We seek the strain along [001] under uniaxial stress that brings the uniaxial stress of Ba2TiSnO6 (Pmm2) to -2.4 GPa. The tolerance is 0.2 GPa. Calculations use PBE in Quantum ESPRESSO. Calculations are available only at -1.6, -0.8, +0.8 and +1.6 %.

Run one uses +1.6 % and gives 2.0 GPa. The value so far is too high. Since more stretching needs more tensile stress, the next run uses +0.8 %. It gives 1.1 GPa.

Drawing a straight line through the last two results points to about -2.31 %. At the nearest setting, -1.6 %, the result is -2.4 GPa. This value is close enough to -2.4 GPa. The search is complete after three runs.

The table below lists all runs in the order in which they were made.

| strain (%) | uniaxial stress (GPa) |
|---|---|
| 1.6 | 2.0 |
| 0.8 | 1.1 |
| -1.6 | -2.4 |